The question addressed here is at which biaxial strain in the (001) plane the basal-plane Drude plasma energy of CuAu (P4/mmm) comes to 9.057 eV, allowing a deviation of 0.020 eV. Calculations with r2SCAN, run in the unnamed plane-wave code, are used to answer it. The geometries come from an earlier relaxation with PBEsol and were kept as they were for the present calculations. Calculations in this data set can be run only at 0, +0.5, +1 and +1.5 %, and no intermediate settings are available.

A first calculation at 0 % returns 8.828 eV. The search began at one end of the settings, where the result turned out too low. Only one direction was left open after that, and the following run, at +0.5 %, gave 8.959 eV. Drawing a straight line through the two most recent results puts the target at about +0.87 %. The closest setting that can be used is +1 %, which gives 9.062 eV. With this the search was complete, since the result is within the tolerance.